**Crystals that contain indium: a search by maximum zone-centre phonon frequency without LO shift**

Task: among 10 crystals that contain indium, find one with a maximum zone-centre phonon frequency without LO shift of 269 cm⁻¹, within 4 cm⁻¹. Each candidate is calculated in turn with r2SCAN+rVV10 in VASP 6.6.1. We already have the mean nearest-neighbour distance of each candidate from earlier calculations. They are listed below.

\begin{tabular}{lrr}
\hline
candidate & structure & mean nearest-neighbour distance (Å) \\
\hline
GaInTe2 & P6\_3mc & 2.685 \\
InTe & P6\_3/mmc & 2.816 \\
InBSbP & R3m & 2.194 \\
InSe & P6\_3/mmc & 2.647 \\
InN & rock salt & 2.323 \\
GaInS2 & P-3m1 & 2.430 \\
GaInS2 & P6\_3mc & 2.430 \\
In4TeSe2S & P3m1 & 2.668 \\
GaInSe2 & P6\_3mc & 2.557 \\
GaIn3Se2S2 & P3m1 & 2.540 \\
\hline
\end{tabular}

Earlier results for crystals that contain indium help here. In these, the maximum zone-centre phonon frequency without LO shift is mostly lower when the mean nearest-neighbour distance is larger.

InBSbP is calculated first. Its maximum zone-centre phonon frequency without LO shift is 685 cm⁻¹. The value is too high. A larger mean nearest-neighbour distance should help, so we try InTe (2.816 Å). It gives 207 cm⁻¹. A straight line through the last two results puts the target at a mean nearest-neighbour distance of about 2.735 Å. Of those left, GaInTe2 comes nearest, with 2.685 Å. It gives 250 cm⁻¹. From the last two results, a straight line points to a mean nearest-neighbour distance near 2.627 Å. InSe is nearest among the rest, at 2.647 Å. It gives 228 cm⁻¹. InSe went the wrong way, against the rule of thumb. The mean nearest-neighbour distance alone does not decide the result. We continue. Since the result is too low, GaInSe2 comes next. Its mean nearest-neighbour distance of 2.557 Å is smaller. The calculation gives 270 cm⁻¹. The result meets 269 cm⁻¹. This is the crystal we sought, found after five runs.